Search over pressure for a target mean nearest-neighbour distance of ScTiN2 (P4/mmm)

I searched for the pressure that gave ScTiN2 (P4/mmm) a mean nearest-neighbour distance of 2.1036 Å within 0.0020 Å, calculating each setting with LDA in GPAW 26.7.0. I was limited to runs at 0, 5, 10 and 15 GPa, so no intermediate settings were tried.

Starting at 0 GPa, I got 2.1395 Å. The result so far was too high, and pressure usually brings the atoms closer together. That pointed to 10 GPa as the next setting, which gave 2.1155 Å. From a linear estimate based on the last two runs, the target lay at about 15.0 GPa. I used 15 GPa, the nearest setting available, and got 2.1048 Å. Since that was close enough to 2.1036 Å, no further runs were needed.

Below is the full list of runs, in the same order as they were made.

| pressure (GPa) | mean nearest-neighbour distance (Å) |
|---|---|
| 0 | 2.1395 |
| 10 | 2.1155 |
| 15 | 2.1048 |